**Worked exercise: searching crystals that contain silver for a given effective electron mass**

Problem: among 12 crystals that contain silver, find one with an effective electron mass within 0.020 mₑ of 0.408 mₑ. Method: PBE, in VASP, calculating one candidate after another.

Before the search, we gather the band gap of each candidate from earlier calculations into a table.

| candidate | structure | band gap (eV) |
|---|---|---|
| Ag2HBr | P4/nmm | 1.201 |
| Rb2ScAgBr6 | Fm-3m | 2.750 |
| NaLi4Ag3Se4 | P-43m | 0.742 |
| KLi4Ag3S4 | P-43m | 1.002 |
| LiAgCO3 | Pm | 1.539 |
| Ag2SnPbSe4 | I-4 | 0.499 |
| K3Nb2Ag6PS12 | I222 | 1.039 |
| AgNbO3 | cubic perovskite | 1.405 |
| TaNbAg2O6 | R-3 | 1.520 |
| Ag3PS4 | I-42m | 0.938 |
| RbAgBr2 | P-3m1 | 2.176 |
| CuAgBr2 | P3m1 | 0.394 |

We can be guided by a trend seen before in crystals that contain silver: those with a larger band gap mostly have a larger effective electron mass. The first candidate is K3Nb2Ag6PS12, and its effective electron mass comes out as 0.850 mₑ. This is too high, so we turn to a crystal with a smaller band gap: Ag2SnPbSe4, with 0.499 eV. It gives 0.414 mₑ. Ag2SnPbSe4 meets the target with 0.414 mₑ, after two runs.